Looking through crystals of space group P4/mmm that contain oxygen for the right longitudinal speed of sound

The question was which of 11 crystals of space group P4/mmm that contain oxygen had a longitudinal speed of sound of 8.18 km/s, within 0.09 km/s. We calculated the longitudinal speed of sound one candidate at a time, with PET-OMat-S in UPET 0.3.1. The table below gave the mean nearest-neighbour distance for every candidate, taken from earlier calculations.

| candidate | mean nearest-neighbour distance (Å) |
|---|---|
| BaHfAl2O6 | 2.010 |
| BaFe2PbO6 | 2.141 |
| K2OsMoO6 | 2.117 |
| Sr2NbAlO6 | 2.103 |
| Ca2TiMnO6 | 2.062 |
| LaVSO2 | 2.259 |
| Ca2TiCrO6 | 2.071 |
| CaFe2PbO6 | 2.089 |
| SrFe2PbO6 | 2.118 |
| BaSrZr2O6 | 2.266 |
| BaZrFe2O6 | 2.096 |

We relied on a trend from earlier results for crystals of space group P4/mmm that contain oxygen: a larger mean nearest-neighbour distance mostly came with a lower longitudinal speed of sound.

The first candidate was Ca2TiMnO6, and its longitudinal speed of sound came out as 8.56 km/s. The value was too high. Next came CaFe2PbO6, a crystal with a larger mean nearest-neighbour distance (2.089 Å), and it gave 6.02 km/s. We drew a straight line through the last two points, which hit the target at a mean nearest-neighbour distance of about 2.066 Å. The closest remaining candidate was Ca2TiCrO6 (2.071 Å), and it came out at 8.12 km/s. This was the crystal we wanted, so we stopped there.